## Searching among crystals that contain titanium for a chosen Young's modulus

The target is a Young's modulus of 265 GPa, with a tolerance of 9 GPa, and the candidates are 11 crystals that contain titanium. Their Young's modulus is calculated one by one with PET-OMat-S in UPET. For each candidate, the mean nearest-neighbour distance is already known from earlier calculations. These values are listed below.

| candidate | mean nearest-neighbour distance (Å) |
|---|---|
| SrCaTi2O6 (Fm-3m) | 2.1203 |
| TiAlIrRu (P4mm) | 2.6260 |
| Ti2AlN3 (P-3m1) | 2.0685 |
| Ti4CrN3 (P6_3/mmc) | 2.1815 |
| TiZn (CsCl type) | 2.7245 |
| Ti2TaRuO8 (Pmmm) | 1.9807 |
| TiAl2GaSb2As2 (P-4m2) | 2.5860 |
| TiCrCN (Pmmm) | 2.0888 |
| Ti3Cr2MoN6 (P-6) | 1.9990 |
| TiTaSi4 (P2/c) | 2.5488 |
| TiIrSi2 (Pmmm) | 2.6522 |

Among crystals that contain titanium, earlier results show that those with a larger mean nearest-neighbour distance mostly have a lower Young's modulus. This trend guided the choice of candidates. The first calculation is made for Ti3Cr2MoN6 and gives 308 GPa. Since the result lies above the target, the next candidate should have a larger mean nearest-neighbour distance. This is TiCrCN, with 2.0888 Å, and its calculation gives 323 GPa. The calculation for TiCrCN departs from the expected trend and moves away from the target. This indicates that other factors besides the mean nearest-neighbour distance play a part. The search continues with the remaining candidates. Since the result lies above the target, the next candidate should have a larger mean nearest-neighbour distance. This is SrCaTi2O6, with 2.1203 Å, and its calculation gives 261 GPa. This value meets the target within the tolerance, so this crystal is the one being looked for.